## Setting share of Cl replaced by Br so that Rb2TeCl6 (Fm-3m) has the wanted formation energy

Question: at which share of Cl replaced by Br does the formation energy of Rb2TeCl6 (Fm-3m) reach −1.528 eV/atom, within 0.009 eV/atom? Answered with LDA calculations in SIESTA. Runs are limited to 0, 16.7, 50, 83.3 and 100 %.

Starting at 16.7 %, the result is −1.590 eV/atom. Below target. To find the direction, a second run at 0 %: −1.616 eV/atom. A straight line through the last two runs reaches the target at about 57 %. Nearest available setting: 50 %, giving −1.544 eV/atom. Continuing in the same direction to 83.3 % gives −1.501 eV/atom. The target of −1.528 eV/atom falls between the results of two adjacent settings, 50 % and 83.3 %. Both miss the tolerance, so the search stops without a match. The best available is 50 % at −1.544 eV/atom. A linear estimate places the target at about 62 %.

The table gives every run in the order it was carried out.

```
share replaced (%)  formation energy (eV/atom)
16.7                                    −1.590
0                                       −1.616
50                                      −1.544
83.3                                    −1.501
```